# Which biaxial strain in the (001) plane gives the wanted volume per atom for WO3 (P2_1/c)

The volume per atom of WO3 (P2_1/c) should come to 13.30 Å³, within 0.03 Å³. The question is which biaxial strain in the (001) plane achieves this. Runs with PBEsol in VASP are used to find out. Settings are fixed in advance. They are -2, -1, 0, +1 and +2 %, and runs are possible at these only.

The search starts at 0 %. The result is 13.75 Å³. The value so far is too high. It is known that stretching a crystal usually gives it more volume. The next setting is therefore -1 %. It gives 13.54 Å³.

The last two runs define a straight line. It meets the target near -2.1 %. The run is made at -2 %, the nearest setting, and gives 13.30 Å³. This lies within the tolerance. The search took three runs.